The minimum direct gap of crystals that contain sulfur and the search for a target value

A minimum direct gap of 1.69 eV, within 0.10 eV, is the target. The 14 candidates are crystals that contain sulfur, and each is calculated individually with LAK in VASP 6.6.1.

The following table lists the mean atomic mass, which is known for every candidate.

```
candidate,structure,mean atomic mass (u)
IrSbS,P2_13,115.3
Zn2SeS,P-4m2,60.4
Zn3SeS2,I-4m2,56.5
ZnS,wurtzite,48.7
ZrHfS4,I-4m2,66.3
PbS2,Fd-3m,90.4
CuCSN,P6_3mc,30.4
LiInS2,R-3m,46.5
KCSN,Pbcm,24.3
Na3SbS4,I-43m,39.9
CdHg3S4,R3m,105.3
MgZnSeS,P3m1,50.2
MgCdS2,P-4m2,50.2
Mg5SeS4,I-4m2,32.9
```

For crystals that contain sulfur, earlier results link mean atomic mass and minimum direct gap. Those with a higher mean atomic mass mostly have a smaller minimum direct gap. This relation guides the choice.

1. Beginning with LiInS2, the calculated minimum direct gap is 2.65 eV.
2. Since the result is too high, ZrHfS4 is chosen next for its higher mean atomic mass of 66.3 u. It yields 1.72 eV.

The result meets the target of 1.69 eV within the tolerance. This crystal is the one sought, and the search ends after two runs.